At which biaxial strain in the (0001) plane does GaSb (wurtzite) have a volume per atom of 30.11 Å³, within 0.08 Å³? To be answered by PBEsol calculations in GPAW 26.7.0. Runs are available only at 0, +1.2, +2.4 and +3.6 %.

The first calculation, at 0 %, gives 28.50 Å³. Because stretching a crystal usually gives it more volume, a value that is too low calls for a step toward +1.2 %. Run at +1.2 %: 29.05 Å³. From a linear fit to the last two runs, target near +3.5 %. Closest setting +3.6 % gives 30.14 Å³. The result is close enough to 30.11 Å³. Search ends.